The aim here is to find the pressure at which the volume per atom of ZrSnS4 (P-4m2) equals 20.67 Å³ to within 0.05 Å³. The calculations use PBEsol as implemented in VASP 6.6.1. Calculations are available only at 0, 1, 2 and 4 GPa.

Beginning at 2 GPa, the calculation returns 20.52 Å³. So far the value is too low. It is known that pressure lowers the volume per atom. The next run accordingly used 0 GPa and obtained 21.03 Å³. From a linear estimate through the last two points, the target lies at about 1.4 GPa. The next run therefore uses 1 GPa and gives 20.77 Å³. The search ends without a suitable setting. The target 20.67 Å³ lies between the results for the neighbouring settings 1 GPa and 2 GPa, but neither falls within the tolerance. The closest is 1 GPa, with 20.77 Å³, and a straight line between the two results reaches the target at about 1.4 GPa.